The task was to identify, among 10 crystals of space group P2/m, a crystal with a density of 4.61 g/cm³ ± 0.20 g/cm³. I calculated candidates one by one using SevenNet-l3i5 in SevenNet. Below, each candidate is shown with its mean atomic mass, known in advance.

```json
[
  {"candidate": "Mn2FeNi", "mean atomic mass (u)": 56},
  {"candidate": "TiNbV2O8", "mean atomic mass (u)": 31},
  {"candidate": "HfVMo2", "mean atomic mass (u)": 105},
  {"candidate": "TaNb3O8", "mean atomic mass (u)": 49},
  {"candidate": "Ni2CuPdSn4", "mean atomic mass (u)": 95},
  {"candidate": "ZrCrAgS4", "mean atomic mass (u)": 54},
  {"candidate": "LiScTaS4", "mean atomic mass (u)": 52},
  {"candidate": "Al6CoNiCu4", "mean atomic mass (u)": 44},
  {"candidate": "CoNi2Pt", "mean atomic mass (u)": 93},
  {"candidate": "TiNbCu2", "mean atomic mass (u)": 67}
]
```

For crystals of space group P2/m, earlier results show that a higher mean atomic mass mostly goes with a higher density, and I choose the next candidate on that basis.

My first calculation was for CoNi2Pt. It gave 12.59 g/cm³. Since the value exceeds the target, I took TiNbV2O8, whose mean atomic mass is lower at 31 u. The result was 4.62 g/cm³. This crystal is the one I was looking for.